## Finding the biaxial strain in the (0001) plane that gives SrBiAsO6 (P312) the wanted band gap

Calculations with the unnamed plane-wave code at the r2SCAN level are employed to determine the biaxial strain in the (0001) plane at which the band gap of SrBiAsO6 (P312) equals 2.664 eV within 0.050 eV. In practice this question can only be addressed at -2.4, -1.2, 0, +1.2 and +2.4 %, since these are the only settings at which runs are possible.

Starting at 0 %, one obtains 2.206 eV. Being too low, the value calls for a second run to find the direction, and at -2.4 % this yields 2.658 eV. Since this meets the target of 2.664 eV within the tolerance, the search ended here, having required two runs in all.